This study searches for the pressure that brings the lattice parameter c of BeSe (NiAs type) to 5.421 Å, to within 0.006 Å, using HSE06 calculations in the unnamed plane-wave code. Runs can be performed at 0, 2, 4, 6 and 8 GPa, and at no settings in between.

A first calculation at 0 GPa returns 5.519 Å. At this point the result is too high. It is known that pressure usually shortens the lattice parameters. This points the search toward 2 GPa, where the value is 5.483 Å. A linear estimate from the last two results places the target near 5.4 GPa, so the next run is at 6 GPa, the closest available setting. It yields 5.418 Å. This is within the tolerance of the target, so the search ends here.